We want to find the pressure that brings the lattice parameter c of MoSnSeS3 (P3m1) to 11.612 Å, within 0.040 Å. The lattice parameter c is calculated with rVV10, using the unnamed code. Runs are possible at 0, 1.5, 3 and 6 GPa and at no other setting.

A first run at 0 GPa gives 11.881 Å. So far the result is too high. It is known that pressure usually shortens the lattice parameters, and this points to 1.5 GPa as the next setting. That run gives 11.603 Å. The value falls within the tolerance of the target, which completes the search in two runs. Interpolation between the runs puts the exact value of 11.612 Å at about 1.45 GPa.